Target: a band gap of 2.8 eV, within 0.1 eV, among 16 crystals that contain tin. Each candidate is calculated in turn with GLLB-SC in GPAW. All structures had been relaxed with r2SCAN+rVV10 before these calculations. The mean atomic mass of each candidate is already known:

| candidate | mean atomic mass (u) |
|---|---|
| ZrSn2Se3S3 (Cm) | 73.5 |
| SnS (Pnma) | 75.4 |
| HfSn2Se3S3 (Cm) | 83.2 |
| GeSnSeS (Pm) | 75.6 |
| MgSnS2 (P4/nmm) | 51.8 |
| Ge2Sn2Te3Se (Pm) | 105.6 |
| ZnSnO2 (P4mm) | 54.0 |
| Sn2TeSe (Pmn2_1) | 111.0 |
| SnPS3 (R-3) | 49.2 |
| Ge5Sn3Se4S4 (Pm) | 72.7 |
| SnSe (Pnma) | 98.8 |
| SnO (Pbcm) | 67.4 |
| HfSnO3 (R-3) | 69.0 |
| PbSnS2 (Amm2) | 97.5 |
| Ge7SnSe8 (Cm) | 78.7 |
| SnPbSeS (Amm2) | 109.2 |

The choice is guided by earlier results for crystals that contain tin: where the mean atomic mass is higher, the band gap is mostly smaller.

The first candidate is SnSe, with a band gap of 1.3 eV. The result is too low. Next is SnO, whose mean atomic mass is lower (67.4 u), giving 2.8 eV. SnO meets the target with 2.8 eV, after two runs.